Calculations with PBEsol in VASP were used to find the biaxial strain in the (11-20) plane at which Ti4VN5 (R-3m) has a density of 5.510 g/cm³, within 0.009 g/cm³. Calculations are available only at 0, +0.75, +1.5 and +2.25 %.

We started at 0 % and obtained 5.684 g/cm³. So far the result is too high. It is known that stretching a crystal usually lowers its density. The search therefore moves to +0.75 %. There the value is 5.626 g/cm³. A linear estimate from the last two runs places the target near +2.25 %. We used the nearest available setting, +2.25 %, and obtained 5.511 g/cm³. This lies within the tolerance of the target value. No further runs are needed.